For ReMoSe2S2 (P-6m2) we are looking for the biaxial strain in the (0001) plane that gives a density of 7.337 g/cm³, with a tolerance of 0.006 g/cm³. The calculations use r2SCAN+D3(BJ) in VASP. The settings we can run are 0, +0.5, +1 and +1.5 %, and those are the only ones available to us.

We begin at 0 %, which gives 7.463 g/cm³. Here the physics tells us where to go: stretching a crystal usually lowers its density. Our value is too high, so we step to +1 % and get 7.380 g/cm³. The linear estimate from the last two runs is about +1.52 %. We take +1.5 %, the nearest setting we have, which gives 7.340 g/cm³. This result is close enough to the target of 7.337 g/cm³, which ends the search.